Calculations with TASK in VASP are used to search 13 crystals of four elements for one whose refractive index at 193 nm comes to 2.35, allowing a deviation of 0.03, with one candidate calculated at a time. The geometries were not relaxed anew here, but taken from an earlier relaxation with r2SCAN. The minimum direct gap of each candidate, known from earlier calculations, is listed in the following table.

```
candidate           minimum direct gap (eV)
CuSiAsS (R3m)                          1.15
CuSiBiS (R3m)                          1.16
ZnCu2GeS4 (I-4)                        1.50
AlGa4In3N8 (Pm)                        1.73
Ba2HfTiO6 (P4/mmm)                     2.84
AlGa4In3Sb8 (Pm)                       0.18
La2AlInO6 (R-3)                        5.89
La2ScAlO6 (R-3)                        5.60
LuScC3N6 (Cm)                          3.30
ZrSnPb2O6 (P4/mmm)                     3.89
AlGa4In3P8 (Pm)                        1.84
Ba2ZrHfO6 (P4/mmm)                     4.74
AlGa4In3As8 (Pm)                       0.84
```

For crystals of four elements, earlier results indicate that a larger minimum direct gap mostly comes with a higher refractive index at 193 nm. This relation is used to direct the search. For the first candidate, AlGa4In3Sb8, the result is 1.20. The result lies below the target, so the next candidate should have a larger minimum direct gap. This is La2AlInO6, whose minimum direct gap is 5.89 eV, and it yields 2.55. A straight line through the last two results puts the target at a minimum direct gap of about 5.04 eV. Among the remaining candidates, Ba2ZrHfO6 comes nearest, with 4.74 eV, and it gives 2.49. A linear estimate from the two latest results gives a minimum direct gap of about 2.06 eV for the target, and AlGa4In3P8, which at 1.84 eV comes nearest among the remaining crystals, gives 2.10. A linear estimate based on the last two results suggests a minimum direct gap of about 3.70 eV. Of the remaining crystals, ZrSnPb2O6 (3.89 eV) lies nearest to this, and its result is 2.33. This crystal is therefore the one that was sought, and the search ends here.